Which of the crystals of three elements has the wanted volume per atom?

In this exercise, the volume per atom of 10 crystals of three elements is calculated one at a time with PBE in the unnamed plane-wave code until one comes within 0.200 Å³ of 22.620 Å³.

The following table gives the mean atomic mass, which is known in advance for all candidates:

```
candidate,structure,mean atomic mass (u)
Cr2SO9,Cmmm,23.34
Mn3GaP,Pm-3m,53.10
V2MnFe,P4/mmm,53.17
MoTeO6,I4/m,39.94
MgZn2O3,Imm2,33.84
TiVO4,Cm,27.13
Mn3GaC,Pm-3m,49.31
Ga3As2P,Cc,65.00
ZrGeO4,P2/c,37.98
HfTiSi4,F222,56.45
```

Among crystals of three elements, earlier results show that a higher mean atomic mass mostly goes with a larger volume per atom. We use this to choose the next candidate.

The search begins with MgZn2O3, whose volume per atom is 12.266 Å³. Since the result is too low, we pick a crystal with a higher mean atomic mass, namely Ga3As2P (65.00 u), and get 22.690 Å³. Since the result lies within the tolerance, the search is over and this crystal is the one sought.